## Screening crystals that contain tantalum for a target density of states near the Fermi level

Among 12 crystals that contain tantalum, one with a density of states near the Fermi level of 0.55 states/eV per atom, within 0.02 states/eV per atom, was sought. Candidates were calculated one after another with vdW-DF3-opt1, using Quantum ESPRESSO.

Below, each candidate is listed with its mean nearest-neighbour distance, taken from earlier calculations.

| candidate | mean nearest-neighbour distance (Å) |
|---|---|
| Zr2TaGe6 (C222) | 2.71 |
| Ta2Nb4C3 (P-3m1) | 2.19 |
| Ta5Mo3 (P4/mmm) | 2.76 |
| HfTaSi (Fmmm) | 2.65 |
| TaW2Ge6 (C222) | 2.63 |
| TaNb2Ge6 (C222) | 2.66 |
| TaPd (R-3m) | 2.84 |
| Ta3In (P4/mmm) | 2.86 |
| TaPd (P4/nmm) | 2.69 |
| TaV2Ge6 (C222) | 2.59 |
| TaNbSi (Fmmm) | 2.60 |
| TaPd (CsCl type) | 2.77 |

Earlier results for crystals that contain tantalum showed that those with a larger mean nearest-neighbour distance mostly had a higher density of states near the Fermi level, and this guided the choice of candidates.

The search began with TaPd (P4/nmm), which gave 0.58 states/eV per atom. Too high. The search moved to a smaller mean nearest-neighbour distance and chose HfTaSi, at 2.65 Å, which gave 0.55 states/eV per atom. The search ended here, since this was the crystal that had been sought.